HSE06 calculations in VASP, one candidate at a time, are used to find which of 15 crystals of two elements reaches a band gap of 4.9 eV within 0.2 eV. Geometries come from an earlier relaxation with PBE.

Already known for all candidates is the mean atomic mass, shown below.

```
candidate           mean atomic mass (u)
GaIr (CsCl type)                  130.97
Na2Se (P6_3/mmc)                   41.65
Sc2Se3 (Pnma)                      65.37
SnSe (NiAs type)                   98.84
Ga2O3 (R-3c)                       37.49
Al4C3 (R-3m)                       20.57
MgO (P6_3/mmc)                     20.15
YbO (rock salt)                    94.52
In5Bi3 (R3m)                      150.13
SrS (rock salt)                    59.84
Na2Te (Pnma)                       57.86
TiSe (NiAs type)                   63.42
GaN (zinc blende)                  41.87
TiGe (zinc blende)                 60.25
Si4Ge (R-3m)                       36.99
```

Among crystals of two elements, a higher mean atomic mass has mostly gone with a smaller band gap in earlier results, and this guides the search.

For Ga2O3, the first candidate, the band gap is 4.1 eV. The value is too low. Al4C3, with a lower mean atomic mass (20.57 u), gives 2.2 eV. Contrary to the rule of thumb, Al4C3 moved the result away from the target. The mean atomic mass alone does not decide, and the search goes on. Since the value lies below the target, we turn to MgO, whose mean atomic mass is lower at 20.15 u. It gives 4.9 eV. This is the crystal sought, found after three runs.